### Biaxial strain in the (001) plane needed for a chosen mean nearest-neighbour distance in AlGaIn2P4 (P-4m2)

This entry tracks a search for the biaxial strain in the (001) plane that brings the mean nearest-neighbour distance of AlGaIn2P4 (P-4m2) to 2.4370 Å, within 0.0009 Å, using PET-OMat-S calculations in UPET 0.3.1. Calculations are available only at the following settings: -1, -0.5, 0, +0.5 and +1 %.

A first calculation at 0 % yields 2.4454 Å.

The value so far is too high. Since stretching a crystal usually moves its atoms apart, the next setting to try is -1 %, which gives 2.4367 Å.

This is within the tolerance of the target, so the search stops here after two runs.